## Pressure needed to reach a target basal-plane Drude plasma energy in MoP (WC type)

At which pressure does the basal-plane Drude plasma energy of MoP (WC type) reach 5.22 eV, within 0.02 eV? This is answered here by calculations with PBE in VASP. For this question, results exist at 0, 4, 8 and 16 GPa only.

A first calculation at 16 GPa yields 5.44 eV. The search began at one boundary of the settings, where the value proved too high. Moving to the only side left, it tries 8 GPa and finds 5.28 eV. A linear estimate from the last two results puts the target near 5.0 GPa. We run the closest available setting, 4 GPa, and obtain 5.19 eV. For this case no setting is good enough. The target of 5.22 eV lies between the results for 4 GPa and 8 GPa, neighbours in the list of settings, and both miss it by more than the tolerance. 4 GPa comes closest, at 5.19 eV, and a straight line through the two results meets the target at about 5.3 GPa.